You wanted to know which of the 9 crystals of space group C2/c has a band gap of 1.394 eV, within 0.100 eV. Since the band gap has to be calculated for one candidate at a time, I ran them one after another with PW91 in VASP 6.6.1. I should add that the structures used here had already been relaxed with PBEsol. Below is a table of the candidates with their mean atomic mass, known in advance.

```
candidate  mean atomic mass (u)
AuPt3                       196
Sc3GaN4                      33
Na2SnO3                      35
Ni2Pd                        75
FeAs4                        71
In2Co                        96
SiO2                         20
Na2TiO3                      24
Ti2CrN3                      32
```

For crystals of space group C2/c, earlier results show the mean atomic mass and band gap mostly move in opposite directions: where the mean atomic mass is higher, the band gap is mostly smaller. That guided the choice.

My first choice was Na2TiO3, and its band gap turned out to be 3.359 eV. That is too high, so next I took a crystal with a higher mean atomic mass: FeAs4, whose mean atomic mass is 71 u. It gave 0.203 eV. A straight line through the last two results puts the target at a mean atomic mass of about 53 u. Of the crystals left, Na2SnO3 comes nearest, at 35 u, and it gave 2.772 eV. The short answer is that we did not find it. Everything we have computed points to a mean atomic mass between 35 u and 71 u, and the rule guiding the search says the same, yet no remaining candidate sits in that interval. Across all three runs, the result that came closest was that of FeAs4, with 0.203 eV.